This report covers a search for the strain along [0001] under uniaxial stress that gives Al3Pt2 (P-3m1) a transverse strain of −0.306 % within 0.060 %, based on MEAM calculations in LAMMPS 22 Jul 2025. Calculations are restricted to the settings -2.4, -1.2, +1.2 and +2.4 %.

Run 1 at −1.2 %: 0.316 %. The result so far is too high, and a crystal that is stretched in one direction usually shrinks across it. On that basis the search continues with +1.2 %, which returns −0.307 %. This agrees with the target within tolerance, which ends the search.